### Among crystals of four elements, a crystal with the wanted maximum zone-centre phonon frequency without LO shift

The task is to find, among 13 crystals of four elements, a crystal whose maximum zone-centre phonon frequency without LO shift lies within 30 cm⁻¹ of 373 cm⁻¹. Candidates are calculated one after the other with GFN1-xTB in tblite 0.8.0. Earlier calculations provide the mean nearest-neighbour distance for every candidate, as listed in the table.

```
candidate,structure,mean nearest-neighbour distance (Å)
In5SbAs3P,Cm,2.629
Ga2InAs2P,I-4m2,2.475
In5SbAs2P2,I-4m2,2.624
Si6Ge3Sn2C5,P3m1,2.065
Al6As3P2N,P31m,2.223
AlGaAsP3,P3m1,2.400
In4As2PN,Pm,2.418
YAl2Ga5O12,R3,1.912
Si5Ge2SnC4,P3m1,2.008
Ga2In3AsP4,R3m,2.497
ZnPb3Te3Se,P4/mmm,2.995
ZrSi4GeN8,Pm,1.775
GaIn3BN5,R3m,1.974
```

Since earlier results for crystals of four elements show that those with a larger mean nearest-neighbour distance mostly have a lower maximum zone-centre phonon frequency without LO shift, the mean nearest-neighbour distance of each candidate offered a guide to where its maximum zone-centre phonon frequency without LO shift would lie.

Ga2InAs2P is calculated first. Its maximum zone-centre phonon frequency without LO shift is 320 cm⁻¹. The result lies below the target. The next candidate therefore has a smaller mean nearest-neighbour distance: AlGaAsP3, at 2.400 Å, which gives 407 cm⁻¹. According to a straight line through the last two results, a mean nearest-neighbour distance of about 2.429 Å should meet the target. The closest of the remaining crystals is In4As2PN, with 2.418 Å, which gives 397 cm⁻¹. This matches the target of 373 cm⁻¹, so the search stops with this crystal.